## Which of the crystals of space group Cm reaches the wanted Young's modulus

The goal is to find, among 13 crystals of space group Cm, one with a Young's modulus of 62.06 GPa ± 9.00 GPa. Each candidate is calculated with SevenNet-l3i5 in SevenNet. The mean nearest-neighbour distance of each candidate is known from earlier calculations:

| candidate | mean nearest-neighbour distance (Å) |
|---|---|
| Sc2GaInS6 | 2.41 |
| Al2In4As5P | 2.56 |
| Al2GaAsP2 | 2.39 |
| Sc2AlInN4 | 2.17 |
| Ga2In3Sb3As2 | 2.65 |
| CrMoN2 | 2.06 |
| CoNiPd2 | 2.54 |
| NbVW2 | 2.69 |
| Zn6Al3GaO12 | 1.95 |
| ZnCd4HgTe3Se3 | 2.70 |
| Sc2SiSnO7 | 1.84 |
| Si7Ge2Sn2C | 2.27 |
| Cd3HgTe2S2 | 2.66 |

Among crystals of space group Cm, a larger mean nearest-neighbour distance has mostly gone with a lower Young's modulus in earlier results. The search uses this to pick candidates.

1. Starting with Ga2In3Sb3As2, we obtain a Young's modulus of 45.76 GPa.
2. That is too low, so a crystal with a smaller mean nearest-neighbour distance comes next: Al2In4As5P, with a mean nearest-neighbour distance of 2.56 Å. It gives 67.01 GPa.

This is the crystal the search was looking for.